Pressure and the lattice parameter a of Ba2NbBiO6 (Amm2)

For Ba2NbBiO6 (Amm2), the pressure is sought that gives a lattice parameter a of 8.4282 Å to within 0.0060 Å. Each setting is evaluated with MACE-MPA-0 in MACE 0.3.16. Calculations are available only at 0, 2.5, 5 and 7.5 GPa, so the question can be answered only for these settings.

At 7.5 GPa, the initial calculation yields 8.3534 Å.

Given that pressure usually shortens the lattice parameters, and that the present value is too low, the setting 2.5 GPa follows. Its result is 8.4252 Å. The result is close enough to the target value of 8.4282 Å, so the search ends after two runs.